The aim is to find the number of layers at which the minimum direct gap of BN (Fmm2) equals 4.7 eV to within 0.1 eV. Calculations were performed with rev-vdW-DF2 in VASP. The computed settings are restricted to 1, 2, 3 and 4 layers.

A first run was made at 3 layers. It gives 4.2 eV. This is below the target. A single run does not show which direction to take, so a second run was made at 1 layer, giving 4.7 eV. The deviation from the target of 4.7 eV is within the tolerance, and the search ends after two runs.